This section records a search for the pressure that brings the volume per atom of CoSn (P6/mmm) to 15.47 Å³, with a tolerance of 0.08 Å³. All runs use PBEsol in the unnamed plane-wave code. Calculations are available only at the following settings: 0, 5, 10 and 20 GPa.

A first calculation at 0 GPa gives 16.39 Å³.

Because pressure lowers the volume per atom, a value that is too high points the search towards 5 GPa, where the result is 15.88 Å³.

On a straight line through the two latest runs, the target falls at about 9.0 GPa. At 10 GPa, the nearest setting, the value is 15.45 Å³.

As this falls within the tolerance, the search is complete.

The complete record of these runs follows, arranged in the order in which they were performed.

```
pressure (GPa)  volume per atom (Å³)
0                              16.39
5                              15.88
10                             15.45
```